Screening of crystals of space group R3 for minimum optical phonon frequency

Calculations with PET-OMat-S in UPET are used to search 12 crystals of space group R3 for a minimum optical phonon frequency of 125.74 cm⁻¹, within 5.00 cm⁻¹. One candidate is calculated at a time.

Earlier calculations provide the bulk modulus for each candidate. These values are given in the following table.

```
candidate  bulk modulus (GPa)
Al5GaN6                188.61
AlGa5N6                171.57
HfMnNi2O6              164.25
CdCo2SnO6              152.21
Si11Ge                  85.07
ScMn2BiO6              125.63
Sc2TiBiO6              130.61
Ag6WSiO8                47.54
ScAl2RuO6              193.53
V3CrO6                 193.20
Fe3SeO6                 71.85
Ru4SiSn3               150.07
```

Earlier results for crystals of space group R3 show that those with a higher bulk modulus mostly have a higher minimum optical phonon frequency. This guides the choice of the next candidate. The initial candidate is Al5GaN6, which gives 197.83 cm⁻¹. To lower the result, the next crystal has a lower bulk modulus: ScMn2BiO6, at 125.63 GPa. Its calculation gives 121.17 cm⁻¹. The search is therefore complete, with this crystal as the result after two runs.